Take FeC5O5 (C2/c). Which pressure gives it a lattice parameter a of 10.945 Å, to within 0.040 Å? We'll find out by running rVV10 in the unnamed plane-wave code. The choices are 0, 2, 4 and 6 GPa. Those are the only settings we can run.

At 0 GPa, the result is 11.530 Å. That's our starting point. Right now we are too high. Here is the physics: pressure usually shortens the lattice parameters. That points to 4 GPa. The result is 10.920 Å. That is close enough to 10.945 Å. The search is done after two runs.